Using Quantum ESPRESSO 7.5 and LDA, the net spin moment per atom of 11 crystals of space group P4/mmm is calculated one candidate at a time until a value of 1.564 μB within 0.070 μB is found. All structures had previously been relaxed using PBE.

For each candidate, the density of states near the Fermi level has been obtained in earlier calculations. The values are as follows.

| candidate | DOS within 0.2 eV of the Fermi level (states/eV per atom) |
|---|---|
| MnFeNi6 | 0.791 |
| MnFeNi2 | 0.945 |
| Sr2FeOsO6 | 0.484 |
| MnFePt6 | 0.914 |
| CrMoC2 | 0.749 |
| Ba3NiP2O | 0.611 |
| NbFePb2O6 | 0.284 |
| CoPt | 1.197 |
| Ba2HfVO6 | 0.304 |
| Al2CoCu | 0.519 |
| MnFeCo2 | 0.645 |

A trend is known from earlier results for crystals of space group P4/mmm: a higher density of states near the Fermi level mostly goes with a larger net spin moment per atom. It is applied here to guide the choice. The first candidate is CrMoC2, with a calculated net spin moment per atom of 0.388 μB. A higher density of states near the Fermi level is sought because the last value is too low. The candidate MnFeNi2 (0.945 states/eV per atom) is taken and gives 1.821 μB. From a straight line through the two most recent points, a density of states near the Fermi level of about 0.910 states/eV per atom is expected to meet the target. Among those left, MnFePt6 (0.914 states/eV per atom) is nearest, and its result is 1.084 μB. In total, three runs were made. According to the results and the rule of the search, the density of states near the Fermi level of the wanted crystal should lie between 0.914 states/eV per atom and 0.945 states/eV per atom. Since no untried candidate has a value in that range, the search is stopped. The nearest result was that of MnFeNi2, 1.821 μB.